## On the pressure needed for a given mean nearest-neighbour distance in ScTaO4 (Pc)

To find the pressure that brings the mean nearest-neighbour distance of ScTaO4 (Pc) to 1.989 Å within 0.001 Å, runs with vdW-DF-C09 in SIESTA 5.4.2 are made at several settings. Runs could be performed at 0, 3, 6 and 12 GPa and at no other settings.

The first run, at 0 GPa, gives 2.001 Å.
The value so far was too high. Since pressure usually brings the atoms closer together, the next run moved to 6 GPa, which gave 1.989 Å.
That result is within the tolerance, and no further runs were needed.